Search among crystals that contain indium for a specified bulk modulus

We sought, among 12 crystals that contain indium, a crystal with a bulk modulus of 69 GPa, within 6 GPa. The bulk modulus was calculated for one candidate at a time with PET-OMAD-S+D3(BJ) in UPET. The formation energy of each candidate, as known from earlier calculations, is listed in the table below.

```
candidate,formation energy (eV/atom)
ZnIn2Se4 (Aem2),-0.503
In6Sb2AsP3 (P31m),-0.056
Al5InP6 (Cm),-0.449
Ga4InSb5 (I-4m2),-0.045
YInN2 (I4_1/amd),-0.973
Sc3In2N5 (R-3m),-1.304
YInN2 (R-3m),-1.004
AlGaInAs3 (Cm),-0.243
ScAl4GaIn2N8 (Cm),-1.022
In3SbAsP (Imm2),-0.065
InN (wurtzite),-0.070
GaInB2N4 (P-42m),-0.406
```

The choice of the next candidate draws on earlier results for crystals that contain indium, in which a higher formation energy was mostly accompanied by a lower bulk modulus. For In6Sb2AsP3, taken first, the result is 58 GPa. As the result falls short of the target, we turned to In3SbAsP, whose formation energy is lower (-0.065 eV/atom). The calculated value is 57 GPa. For In3SbAsP, the value departs from the target instead of approaching it. The formation energy alone therefore does not account for the trend. Being below the target, this result points to a lower formation energy. AlGaInAs3, with -0.243 eV/atom, was therefore calculated next and gives 66 GPa. The search thus ends with this crystal, whose value agrees with the target of 69 GPa within the tolerance.